The aim of this search is to find which of 8 crystals that contain strontium has an exciton binding energy of 0.418 eV, within 0.050 eV. The exciton binding energy is calculated for one candidate at a time with G0W0+BSE in VASP 6.6.1. Prior to these calculations, the crystal structures had been relaxed with r2SCAN. Earlier calculations give the following values of the refractive index at 589 nm with excitons for the candidates.

```
candidate          refractive index at 589 nm, with excitons
SrO2 (Cmcm)                                            1.656
SrTiO3 (R3c)                                           2.347
SrHfO3 (I4/mcm)                                        1.983
SrTiO3 (I4/mcm)                                        2.404
Sr2TaAlO6 (Fm-3m)                                      2.027
SrWO4 (I4_1/a)                                         1.873
SrZrO3 (I4/mcm)                                        2.153
BaSrZr2O6 (I-42m)                                      2.192
```

Earlier results for crystals that contain strontium show that those with a higher refractive index at 589 nm with excitons mostly have a smaller exciton binding energy, and this guides the choice of candidates.

The search started from Sr2TaAlO6, for which the calculated exciton binding energy is 0.954 eV. The last result is too high, so a crystal with a higher refractive index at 589 nm with excitons was taken next: BaSrZr2O6, with a refractive index at 589 nm with excitons of 2.192. It gave 0.498 eV. Because the result is too high, a candidate with a higher refractive index at 589 nm with excitons followed, namely SrTiO3 (R3c) with 2.347. The calculated value is 0.435 eV. This crystal is therefore the one sought, and the search is concluded after three runs.